# Tuning the in-plane stress of Si2SnO6 (C2/c) by biaxial strain in the (100) plane

The goal is an in-plane stress of 2.130 GPa for Si2SnO6 (C2/c), within 0.200 GPa. We vary the biaxial strain in the (100) plane and calculate with PBEsol in VASP. Calculations are available only at -1, -0.5, +0.5 and +1 %.

A first run at -0.5 % yields -1.094 GPa.

Because more stretching needs more tensile stress, a result that is too low points to +0.5 %. That setting gives 1.091 GPa.

A linear estimate from the last two runs gives about +0.98 %. We run at +1 %, the closest setting, and obtain 2.183 GPa.

The tolerance is met, and the search ends here.